At which strain along [110] under uniaxial stress does the uniaxial stress of GaP (zinc blende) come to 1.652 GPa, within 0.200 GPa? Calculations with PET-OMat-S, performed in UPET, are used to answer this. Calculations are available only at the following settings: -2, -1, +1 and +2 %.

At +1 %, the initial run gives 1.197 GPa. The value so far is too low. Since more stretching needs more tensile stress, the next run uses +2 %, which gives 2.356 GPa. No setting is found. The target of 1.652 GPa falls between the results of +1 % and +2 %, which are adjacent settings, and neither is within the tolerance. The result for +1 %, 1.197 GPa, is the closer of the two. Linear interpolation gives about +1.4 % as the setting that would meet the target.